The aim is to find the biaxial strain in the (0001) plane at which the isotopically pure lattice thermal conductivity at 300 K of AlN (wurtzite) reaches 217.57 W/(m K), within 5.00 W/(m K). Calculations with PET-OMAD-S in UPET 0.3.1 are used to answer this. Only the settings -1.2, 0, +1.2 and +2.4 % were available for the runs.

The first run, at +1.2 %, gives 243.32 W/(m K). This is too high, and a single run does not show which direction to go, so a second run is made at -1.2 %. It gives 314.88 W/(m K). A linear estimate from the last two results places the target near +2.1 %, so the next run is at +2.4 %, the closest available setting. It yields 214.58 W/(m K). That value is close enough to the target of 217.57 W/(m K), and no further runs are needed.